To find the thickness of a film with (11-20) faces at which FeNi (WC type) has a net spin moment per atom of 1.70 μB (within 0.01 μB), calculations were run with RPBE using SIESTA. The crystal structures had been relaxed with PBEsol before these calculations were made. The settings covered by the runs are 3.7, 4.9, 6.2 and 7.4 Å. No other settings can be checked with this data.

The first setting tried is 6.2 Å, and the result is 1.76 μB. The value is above the target, and a single run does not show the direction to take. A second run at 7.4 Å gives 1.70 μB. This is within the tolerance, and the search ends after two runs.